I want the pressure at which GaP (zinc blende) has a minimum direct gap of 1.99 eV, to within 0.01 eV. To find it, I run PBE calculations in Elk 10.4.9. I did not relax the structures again, as this had been done beforehand with PBEsol. Runs are only possible at 0, 0.5, 1 and 1.5 GPa.

The first run, at 0 GPa, gives 1.90 eV. Starting from the extreme setting gave a value that is too low, so I move inward to 0.5 GPa. The result is 1.94 eV.

From the last two points, a straight line gives roughly 1.12 GPa. The closest setting I can use is 1 GPa, and it gives 1.99 eV. With this I have met the target of 1.99 eV after three runs.

The table below lists every run I made, in the order I made them.

\begin{tabular}{lr}
\hline
pressure (GPa) & minimum direct gap (eV) \\
\hline
0 & 1.90 \\
0.5 & 1.94 \\
1 & 1.99 \\
\hline
\end{tabular}